Screening films that contain bismuth for a target ionisation energy

To find a crystal among 11 films that contain bismuth with an ionisation energy of 4.669 eV (within 0.050 eV), candidates were calculated one after another at the LAK level using VASP 6.6.1. The crystal structures used in these calculations had previously been relaxed at the PBE level.

From earlier calculations, the band gap is available for all candidates. These values are listed below.

| candidate | crystal structure | film | band gap (eV) |
|---|---|---|---|
| NaBiTeSe(11-20) | R3m | 6.5 Å | 0.825 |
| Al3Ga3Bi2SbAs3(010) | Cm | 19.2 Å | 0.606 |
| LaBiS3(11-20) | P3m1 | 4.6 Å | 1.975 |
| In2BiSb(11-20) | R3m | 9.5 Å | 0.605 |
| Al2BiAs(11-20) | P3m1 | 12.8 Å | 0.965 |
| TlBiSe2(11-20) | R-3m | 10.8 Å | 0.402 |
| Bi2SeO2(101) | I4/mmm | 11.2 Å | 1.901 |
| BiSb(11-20) | R3m | 6.7 Å | 0.443 |
| NaBiSeS(11-20) | R3m | 8.3 Å | 2.104 |
| NaBiO2(001) | C2/c | 9.6 Å | 2.354 |
| Bi2Se3(001) | Pnma | 22.9 Å | 1.431 |

For films that contain bismuth, earlier results indicate that the ionisation energy is mostly higher where the band gap is larger. We use this to guide the choice. The search starts with Bi2SeO2(101), which yields an ionisation energy of 4.740 eV. With the result above the target, we turned to Bi2Se3(001), whose band gap of 1.431 eV is smaller, and found 5.657 eV. The value for Bi2Se3(001) departs further from the target, against the expected trend, so the band gap is evidently not the only factor. As the result is too high, TlBiSe2(11-20) was taken next because of its smaller band gap, 0.402 eV, and it gives 4.579 eV. On a linear estimate, the target should be met at a band gap near 0.488 eV. BiSb(11-20), with a band gap of 0.443 eV, is the nearest of the remaining crystals and gives 4.662 eV. This crystal is therefore the one that was looked for, and the search ends after four runs.